The biaxial strain in the (0001) plane is sought at which the minimum direct gap of GaIn5P6 (P3m1) comes to 0.52 eV, to within 0.01 eV. Runs use PBEsol with SIESTA. The answer is limited to the computed settings, which are -2, -1, 0, +1 and +2 %.

First run: 0 %, giving 0.42 eV. Below target, direction unknown: a run at −2 % gives 0.53 eV. The result lies within the tolerance, and the search stops here. The runs, interpolated, place exactly 0.52 eV near −1.82 %.